**Determination of the strain along [100] under uniaxial stress at which Cd4PTe2Br (Pmm2) attains a specified band gap**

For Cd4PTe2Br (Pmm2), runs with PW91 in SIESTA 5.4.2 were used to locate the strain along [100] under uniaxial stress that gives a band gap of 0.302 eV ± 0.005 eV. Results exist for the settings 0, +0.8, +1.6 and +2.4 % only. Intermediate settings were not computed.

A first calculation at +1.6 % gives 0.335 eV. As the result exceeds the target and its dependence is not yet known, a further run is made at +2.4 %. It gives 0.368 eV. A linear estimate from the last two results places the target near +0.80 %. The closest setting, +0.8 %, gives 0.303 eV. As the result falls within the tolerance, the search is complete.